**Search over biaxial strain in the (001) plane for a given volume per atom of Ca2Cu6P5 (I4/mmm)**

The aim of this series of runs is to find the biaxial strain in the (001) plane at which the volume per atom of Ca2Cu6P5 (I4/mmm) reaches 15.028 Å³, within 0.010 Å³. Each run is a CHGNet 0.3.0 calculation in the chgnet package. The settings available for runs are -2.4, -1.6, -0.8 and 0 %, and each run uses exactly one of them.

The first run, at 0 %, gives 15.196 Å³. The result up to here was too high. Given that stretching a crystal usually gives it more volume, the appropriate next setting was −0.8 %, and it gave 15.110 Å³. A straight line through the last two runs reaches the target at about −1.56 %. The nearest available setting is −1.6 %, and the run there gives 15.034 Å³. At −1.6 % the calculation gives 15.034 Å³, close enough to 15.028 Å³, and the search ends after three runs.